The task was to find, among 9 films that contain zinc, one whose work function was 3.87 eV within 0.10 eV. Candidates were calculated one at a time with r2SCAN in VASP. Each candidate's mean nearest-neighbour distance, taken from earlier calculations, is given in the table.

\begin{tabular}{lrrr}
\hline
candidate & crystal structure & film & mean nearest-neighbour distance (Å) \\
\hline
ZnCdPt2(110) & P4/mmm & 8.2 Å & 2.6579 \\
ZnO(110) & rock salt & 4.5 Å & 2.0855 \\
Ca2ZnN2(100) & I4/mmm & 7.1 Å & 1.9910 \\
ZnGeN2(10-10) & R-3m & 5.1 Å & 1.9208 \\
Na6ZnGe2(010) & C2/m & 5.2 Å & 2.6894 \\
ZnRu2Ge(110) & P4/mmm & 8.4 Å & 2.5446 \\
MgZnCdO3(100) & P2\_1/m & 16.4 Å & 2.1030 \\
ZnCuTe2(11-20) & P3m1 & 6.2 Å & 2.5337 \\
MgZn2(001) & C2/c & 9.6 Å & 2.7317 \\
\hline
\end{tabular}

Earlier results for films that contain zinc showed that those with a larger mean nearest-neighbour distance mostly had a smaller work function, and this guided the choice.

For the first candidate, ZnO(110), the work function came out as 4.91 eV.

This was too high, so the next candidate had a larger mean nearest-neighbour distance: ZnCuTe2(11-20), at 2.5337 Å. It gave 5.47 eV.

Contrary to the rule of thumb, ZnCuTe2(11-20) took the result further from the target. The mean nearest-neighbour distance alone did not decide the outcome, and we continued. Since the result was too high, we chose MgZn2(001), with a larger mean nearest-neighbour distance of 2.7317 Å. It gave 3.82 eV.

It met the target of 3.87 eV, so no further crystals were examined.